Reaching a chosen minimum direct gap in GeBr4 (P-43m) by adjusting biaxial strain in the (001) plane

At which biaxial strain in the (001) plane does the minimum direct gap of GeBr4 (P-43m) reach 2.315 eV, within 0.010 eV? To answer this, calculations with LDA in Quantum ESPRESSO are run at several settings. The structures used here were not relaxed with the same method but had been relaxed beforehand with r2SCAN+D3(BJ). The calculations, however, can only be carried out at 0, +1.5, +3 and +4.5 %, and at no other settings.

Starting at 0 %, we obtain 2.156 eV. The first run already used a setting at one end of the available range, and its value came out too low. Only settings on one side of it are therefore left to try, so the search moves on to +3 %, which gives 2.276 eV. From the last two points, a straight line hits the target at about +4.0 %. Running at +4.5 %, as close as the settings allow, yields 2.341 eV. In the end, no setting qualifies. The target of 2.315 eV falls between the results for the adjacent settings +3 % and +4.5 %, and both lie outside the tolerance. The closest result belongs to +4.5 %, namely 2.341 eV, and linear interpolation between the two indicates that the target would be met at about +3.9 %.